Selecting from crystals that contain tellurium by mean nearest-neighbour distance

Of 11 crystals that contain tellurium, the aim was to identify one with a mean nearest-neighbour distance of 2.7175 Å, to within 0.0200 Å. The mean nearest-neighbour distance was obtained with SevenNet-l3i5+D3(BJ) in SevenNet, candidate by candidate. The table below gives the mean atomic mass of every candidate, which was known beforehand.

| candidate | mean atomic mass (u) |
|---|---|
| Bi2Sb2Te3Se3 (R3m) | 128.1 |
| BaMgTeSe (R3m) | 92.1 |
| AlSbTeSe2 (R3m) | 86.9 |
| Mg7ZnTeSeS6 (Cm) | 39.7 |
| Ga3InTe4 (P3m1) | 104.3 |
| In2CdTe4 (I-4) | 121.8 |
| BaLiTeF (P4/nmm) | 72.7 |
| Bi2Sb2TeSe3S2 (Cm) | 109.0 |
| In6Te4SeS (Cm) | 109.2 |
| BiSb3Te4S2 (Cm) | 114.9 |
| GaTe (C2/m) | 98.7 |

Among crystals that contain tellurium, earlier results had shown that a higher mean atomic mass was mostly accompanied by a larger mean nearest-neighbour distance. I used this to choose the next candidate.

Starting with Mg7ZnTeSeS6, the mean nearest-neighbour distance was found to be 2.4430 Å. This was too low, so a crystal with a higher mean atomic mass was tried next: AlSbTeSe2, with a mean atomic mass of 86.9 u. It gave 2.7222 Å. This was the crystal that had been sought, and the search ended there.